## Finding the biaxial strain in the (0001) plane that gives SiGe4SnN8 (R3m) a wanted mean nearest-neighbour distance

The question is which biaxial strain in the (0001) plane gives SiGe4SnN8 (R3m) a mean nearest-neighbour distance of 1.8880 Å, allowing a deviation of 0.0010 Å. I answer it with the unnamed code, at the r2SCAN level. Only the settings -1, -0.5, 0, +0.5 and +1 % are open to calculation.

I start at 0 % and obtain 1.8984 Å. The value so far is too high. Since stretching a crystal usually moves its atoms apart, I move to -0.5 %, which gives 1.8929 Å. Drawing a straight line through the two latest results, I expect the target at roughly -0.95 %. The nearest setting I can use is -1 %. It gives 1.8874 Å. The result falls inside the tolerance, and I stop the search at this point.